**Looking for the share of Sb replaced by As that gives AlGa2InSb4 (Cm) the wanted mean nearest-neighbour distance**

This search looks for the share of Sb replaced by As that brings the mean nearest-neighbour distance of AlGa2InSb4 (Cm) to 2.57 Å (tolerance 0.01 Å). Calculations use PBE in the unnamed code. The available settings are limited to 0, 25, 50, 75 and 100 %, and the answer must be sought among these.

First run at 0 %: 2.71 Å. Since the first run already used an extreme setting and its value was too high, the search can only move one way. 25 % is next and gives 2.63 Å. A straight line through the last two runs hits the target at about 44 %. The nearest available setting is 50 %, which gives 2.57 Å. This falls within the tolerance of the target, and the search ends after three runs.